The question addressed here is at which biaxial strain in the (0001) plane the in-plane stress of Ta2NbO6 (P-3m1) equals 6.219 GPa to within 0.500 GPa. Calculations with CHGNet 0.3.0 in the chgnet package are used to answer it. The available runs are restricted to the settings -2.4, -1.2, +1.2 and +2.4 %.

Starting at −2.4 %, the calculation returns −3.597 GPa.

As the current value is too low and more stretching needs more tensile stress, the search moves to −1.2 %. The result there is −2.864 GPa.

The last step brought the result closer without reaching the target. A further step to +1.2 % gives 2.388 GPa.

The last two results, joined by a straight line, reach the target at roughly +3.0 %. At +2.4 %, the nearest available setting, the result is 5.949 GPa.

The result agrees with the target of 6.219 GPa within the tolerance, so no further run is needed.